Which of 14 crystals that contain niobium has a formation energy of -1.605 eV/atom, within 0.030 eV/atom? We calculate the formation energy with PET-OMat-S in UPET, one candidate at a time.

From earlier calculations, the mean nearest-neighbour distance of each candidate is known:

| candidate | mean nearest-neighbour distance (Å) |
|---|---|
| Ta2NbCo9 (P-3m1) | 2.57 |
| NbFeB (P-62m) | 2.28 |
| Li2NbVSe6 (P4/m) | 2.58 |
| TiNbAl2 (R-3m) | 2.87 |
| TiNbAl2Pt4 (P4/mmm) | 2.76 |
| Ta5Nb (P2/m) | 2.86 |
| Nb4Co4SiGe3 (P-43m) | 2.46 |
| Ta3NbNi8 (P3m1) | 2.50 |
| HfTi2NbN4 (C2/m) | 2.14 |
| Nb3ZnNi (I4mm) | 2.72 |
| Nb3AsP2 (Fdd2) | 2.56 |
| Nb4CN2 (I-4m2) | 2.19 |
| NbCo6Mo (P4/mmm) | 2.53 |
| NbW2Si5Ge (Cm) | 2.64 |

For crystals that contain niobium, a larger mean nearest-neighbour distance mostly means a higher formation energy. We use this to choose the next candidate.

We calculate Li2NbVSe6 first. It gives -0.586 eV/atom.

This is too high. So the next crystal should have a smaller mean nearest-neighbour distance. We take HfTi2NbN4, with mean nearest-neighbour distance 2.14 Å. It gives -1.585 eV/atom.

That matches the target. The search stops here.